We have 9 sheets that contain selenium and want one with an electron affinity of 4.18 eV, give or take 0.04 eV. The electron affinity is calculated with optB88-vdW, using SIESTA 5.4.2, for one crystal at a time. Before these calculations, the structures had been relaxed with r2SCAN+D3(BJ), which is not the method used for the values here.

Earlier calculations provide the band gap for all candidates, listed here.

```
candidate           form  band gap (eV)
Mo2SeS3         2 layers          1.020
BiSbTe2Se       2 layers          0.556
WMoSe3S         2 layers          1.258
MoSe2       single layer          1.483
Nb2SeS3Br4      2 layers          1.311
AlSe        single layer          1.793
Bi2Se3          2 layers          1.028
ZrHf3Se8    single layer          0.689
HfSeS           2 layers          0.845
```

Earlier results for sheets that contain selenium suggest a trend: a larger band gap usually comes with a smaller electron affinity. The choice of candidates follows this trend.

1. The search starts at Nb2SeS3Br4, and the electron affinity we obtain is 4.37 eV.
2. To bring the result down, we pick a crystal with a larger band gap, namely MoSe2 at 1.483 eV. The calculation gives 4.16 eV.

This crystal is the one we were looking for, since its result lies within the tolerance of the target.